Using LDA in the unnamed plane-wave code, we calculate the pressure of Cs2AgBiBr6 (Fm-3m) at several settings of the biaxial strain in the plane normal to [001], looking for the one that gives 1.21 GPa within 0.07 GPa. Runs are available at -3, -2.25, -1.5 and -0.75 % and at no other settings.

We start at -1.5 % and get 0.74 GPa. It helps to recall that stretching a crystal lowers the pressure in it. With the value too low, this points us toward -3 %, which gives 1.68 GPa. The straight line through our last two points crosses the target near -2.25 %. Running at -2.25 %, the closest setting, gives 1.18 GPa. At -2.25 % we get 1.18 GPa, which meets the target. The search needed three runs.